## Finding the pressure that gives AlAs (zinc blende) a target mean nearest-neighbour distance

For AlAs (zinc blende), we look for the pressure at which the mean nearest-neighbour distance comes to 2.4580 Å within 0.0020 Å. All runs use MACE-MPA-0 and are done in MACE 0.3.16. Runs can be done at 0, 1, 2 and 4 GPa, but not at any setting in between or beyond.

Our starting point is 0 GPa, which gives 2.4762 Å. Physics helps here: pressure usually brings the atoms closer together. As the current value is too high, we move to 2 GPa. The result is 2.4579 Å.

This lies within the tolerance, and we stop here after two runs. Interpolation between the runs places exactly 2.4580 Å at about 1.99 GPa.